We searched 11 crystals of three elements for one with a density of 7.27 g/cm³, within 0.10 g/cm³, calculating the density of each candidate in turn with r2SCAN+SOC in the unnamed code.

Before the search, the mean atomic mass of every candidate was already known. The values are listed here.

| candidate | mean atomic mass (u) |
|---|---|
| Na2CdPb (F-43m) | 91.40 |
| AlCuSn (Ima2) | 69.75 |
| TiV2Si6 (C222) | 35.36 |
| AgInTe2 (R-3m) | 119.47 |
| In2TeS2 (Cc) | 84.27 |
| GaAlAs2 (P3m1) | 61.64 |
| Lu2BiAs (P4/nmm) | 158.46 |
| NbAlC (P4/nmm) | 43.97 |
| GaCuS2 (I-42d) | 49.35 |
| MgSiN2 (I-42d) | 20.10 |
| BaPdAs (P-6m2) | 106.22 |

The choice of the next candidate followed earlier results for crystals of three elements, in which a higher mean atomic mass was mostly accompanied by a higher density.

The first candidate was NbAlC, whose density came out at 5.59 g/cm³. With the result too low, we chose In2TeS2, whose mean atomic mass of 84.27 u was higher. Its calculation gave 4.62 g/cm³. Against expectation from the rule of thumb, the value for In2TeS2 moved away from the target, so other factors besides mean atomic mass played a part. The search was continued. Because the last result was too low, Lu2BiAs, with a higher mean atomic mass of 158.46 u, was calculated next and gave 8.76 g/cm³. A linear estimate from the last two results placed the target near a mean atomic mass of 131.76 u. The closest remaining candidate was AgInTe2 (119.47 u), which gave 7.28 g/cm³. This was the crystal we had been looking for, and the search ended there.